# Search among crystals of space group C2/m that contain nitrogen for a target shear modulus

The aim is to find, among 14 crystals of space group C2/m that contain nitrogen, one with a shear modulus of 139 GPa, within 3 GPa. Candidates are calculated one at a time with PBE in the unnamed plane-wave code.

Earlier calculations give the volume per atom for each candidate, as listed below.

```
candidate	volume per atom (Å³)
Sc4In3N7	12.2
Sc3In2N5	12.1
Sc4AlGaN6	10.7
Ba2SiN2Cl2	26.8
Sc4AlInN6	11.3
Y2Sc3GaN6	12.4
YAl5N6	9.6
Sc4Al3InN8	10.6
NbMo3N4	10.3
AlGa6N7	9.5
Y2Sc3AlN6	12.1
Y2Sc3InN6	12.8
Nb3CN2	11.0
Ti6AlN7	9.4
```

In earlier results for crystals of space group C2/m that contain nitrogen, crystals with a larger volume per atom mostly show a lower shear modulus, and the candidates are chosen accordingly. The search begins with YAl5N6, which gives 145 GPa. Since the result is too high, NbMo3N4 is chosen for its larger volume per atom (10.3 Å³). It gives 207 GPa. With NbMo3N4, the result moved away from the target, against expectation from volume per atom. Other factors play a part, and the search goes on. Y2Sc3InN6 follows, as its volume per atom of 12.8 Å³ is larger and the last result was too high. The result is 115 GPa. Too low. Next comes Sc4Al3InN8, whose volume per atom is smaller at 10.6 Å³, and it gives 137 GPa. That value lies within the tolerance, and the search among crystals ends here after four runs.